# Controlling the lattice parameter c of H4CN2O (P2_12_12) with the pressure

The question here is at which pressure the lattice parameter c of H4CN2O (P2_12_12) comes to 4.7024 Å, to within 0.0030 Å. Calculations with vdW-DF3-opt2 in Quantum ESPRESSO 7.5 are used to find it. We are restricted here to a fixed set of settings, namely 0, 0.5, 1 and 2 GPa.

We start with 0 GPa and obtain 4.7157 Å. We know that pressure usually shortens the lattice parameters. With the current value too high, this points to 1 GPa as the next setting, and the run there gives 4.6884 Å. By a linear estimate through the last two runs, the target lies near 0.49 GPa. The run at 0.5 GPa, the nearest available setting, gives 4.7025 Å. With this, the target of 4.7024 Å is met within the tolerance, and we stop.

The table below lists all the runs described above, in the order in which they were carried out.

```
pressure (GPa)	c (Å)
0	4.7157
1	4.6884
0.5	4.7025
```